### Search among crystals of space group C2 that contain oxygen for a target refractive index

Which of 16 crystals of space group C2 that contain oxygen reaches a refractive index of 2.39? A deviation of up to 0.02 is accepted. The candidates are calculated one after the other, using r2SCAN in the unnamed code.

The band gap of each candidate is known from earlier calculations. The values are listed below.

```
candidate    band gap (eV)
Y2TaNbO8             4.160
Lu4SO5               4.112
TiSi2GeO8            4.961
Ti2SiGeO8            4.579
Ga3AsP2O12           4.653
B3BiO6               4.420
Y2ScCu2AgO6          2.686
Si3SnO8              4.269
SiGe2SnO8            3.665
Lu4S5O               2.744
SiGeSn2O8            3.374
TiSi2O6              4.798
Ge3SnO8              3.518
NaLi3Nb4O12          4.435
YScSi2O7             5.293
Na3LiNb4O12          4.194
```

Among crystals of space group C2 that contain oxygen, a larger band gap mostly goes with a lower refractive index. Earlier results show this. The search uses it as a guide. Lu4SO5 is calculated first. It gives 2.09. The value lies below the target. So the next candidate should have a smaller band gap. Ge3SnO8 is chosen, at 3.518 eV. Its result is 1.71. The rule of thumb fails for Ge3SnO8. Its result lies further from the target. Other factors besides the band gap matter. Since the value is too low, Lu4S5O follows. Its band gap of 2.744 eV is smaller. The calculation gives 2.38. The tolerance is met. This crystal is the result of the search.